This search looked for the biaxial strain in the (110) plane that gave GaAlP2 (P-4m2) a mean nearest-neighbour distance of 2.379 Å, within 0.001 Å. The mean nearest-neighbour distance was calculated with PET-OMAD-S, using UPET 0.3.1. For this question, the available settings were -1.2, 0, +1.2 and +2.4 %, and each run used one of these values.

The first setting tried was 0 %, and the result was 2.361 Å. At this point the value was too low. From physics, stretching a crystal usually moves its atoms apart. Following this, +2.4 % was run next and gave 2.380 Å. This result was close enough to the target of 2.379 Å, and the search was stopped after two runs. From an interpolation between the runs, exactly 2.379 Å would be reached at about +2.27 %.